Among 11 crystals that contain zinc, one with a band gap of 3.28 eV, within 0.10 eV, is sought. Each candidate gets its own r2SCAN calculation in VASP. Relaxation was done separately, with PBEsol, ahead of these calculations. Known mean atomic mass of each candidate:

| candidate | mean atomic mass (u) |
|---|---|
| TiTaZnSi (Fmmm) | 80.6 |
| ZnAl6SiN8 (Pm) | 23.0 |
| Zn2AuPtGe2 (R3m) | 111.3 |
| MgZn2Hg2Te3S2 (Pm) | 100.3 |
| Zr2ZnCu3 (P-3m1) | 73.1 |
| Zn2TeSe (P-4m2) | 84.3 |
| ZnCdSn2O4 (Pmm2) | 59.9 |
| YZnSi (P-62m) | 60.8 |
| Zn4HgSe2S3 (R3m) | 71.6 |
| LiZnPO4 (I-4) | 23.9 |
| ZnAlGaO4 (R3m) | 32.3 |

In crystals that contain zinc, mean atomic mass is a useful guide, since earlier results mostly pair a higher mean atomic mass with a smaller band gap. ZnAlGaO4 is calculated first and gives 2.49 eV. Since the value is too low, ZnAl6SiN8 is tried next for its lower mean atomic mass of 23.0 u. It gives 3.32 eV. This is the crystal sought, and the search ends.